### Tuning the volume per atom of ZnS (zinc blende) by pressure

We seek the pressure at which ZnS (zinc blende) has a volume per atom of 18.35 Å³, to within 0.07 Å³. The volume per atom is calculated with Stillinger-Weber using LAMMPS 22 Jul 2025. Consider only 0, 2.5, 5, 7.5 and 10 GPa, since runs at any other setting are not possible here.

At 0 GPa, the calculation yields 19.75 Å³.

The value so far is too high. Since pressure lowers the volume per atom, the next setting is 2.5 GPa. It gives 19.23 Å³.

Drawing a straight line through the last two results puts the target near 6.7 GPa. The closest setting available is 7.5 GPa. It gives 18.60 Å³.

The line through the two most recent results meets the target at roughly 9.5 GPa. Rounded to an available setting, this is 10 GPa, giving 18.38 Å³.

The tolerance is satisfied, and the search is complete.